The task is to find, among 8 crystals that contain zinc, a crystal with a maximum zone-centre phonon frequency without LO shift of 180.8 cm⁻¹ to within 8.0 cm⁻¹. Each candidate is calculated in turn with PBEsol in GPAW 26.7.0. Values of the bulk modulus from earlier calculations are available for all candidates and appear in the table that follows.

| candidate | structure | bulk modulus (GPa) |
|---|---|---|
| Zn4Hg2Te3Se3 | P3m1 | 51.6 |
| Zn2TeS | R3m | 60.6 |
| KLiZnTe2 | I-4m2 | 23.7 |
| Zn3CdO4 | Amm2 | 120.3 |
| ZnHgS2 | P3m1 | 66.5 |
| Zn2Cd2Te3Se | P3m1 | 46.9 |
| Ca3ZnO4 | Pm-3m | 124.8 |
| ZnCdTe2 | R3m | 45.6 |

Among crystals that contain zinc, a higher bulk modulus has mostly gone with a higher maximum zone-centre phonon frequency without LO shift in earlier results, which helped direct the search.

The first calculation, for Zn4Hg2Te3Se3, yields 229.2 cm⁻¹.

With the result too high, the search moves to ZnCdTe2, whose bulk modulus of 45.6 GPa is lower, and obtains 176.9 cm⁻¹.

This crystal therefore meets the target of 180.8 cm⁻¹, which completes the search after two runs.